**A prescribed volume per atom for Ta2NbVO10 (Pm) and the strain along [100] under uniaxial stress required to reach it**

It is asked at which strain along [100] under uniaxial stress the volume per atom of Ta2NbVO10 (Pm) reaches 14.22 Å³, within 0.01 Å³. The question is answered by calculations with MACE-MPA-0 in MACE 0.3.16. The settings open to calculation are restricted to 0, +1, +2 and +3 %.

A first calculation is made at 0 %, giving 13.94 Å³. Because the current result is too low and stretching a crystal usually gives it more volume, the search proceeds to +1 %. The value found there is 14.03 Å³. A straight line through the last two runs reaches the target at about +3.1 %. The nearest available setting is +3 %, which gives 14.22 Å³. Since this falls within the tolerance, the search is complete, three runs having been made.